The task is to find the share of Cu replaced by Pd at which Cu3Ag3Sn2 (Pmm2) has a density of states near the Fermi level of 0.311 states/eV per atom, to within 0.005 states/eV per atom. The calculations use r2SCAN+rVV10 in the unnamed code. The geometries used here come from earlier relaxations with r2SCAN. Only the settings 0, 33.3, 50, 83.3 and 100 % are available for runs.

A first run at 83.3 % returns 0.349 states/eV per atom. The result exceeds the target. A second run at 50 % is needed to see the trend, and it yields 0.323 states/eV per atom. The linear estimate from the last two runs is about 35 %. We use the closest setting, 33.3 %, and get 0.310 states/eV per atom. The result lies within the tolerance, and the target of 0.311 states/eV per atom is met after three runs.

The table gives each of these runs in the order in which they were carried out.

| share replaced (%) | DOS within 0.4 eV of the Fermi level (states/eV per atom) |
|---|---|
| 83.3 | 0.349 |
| 50 | 0.323 |
| 33.3 | 0.310 |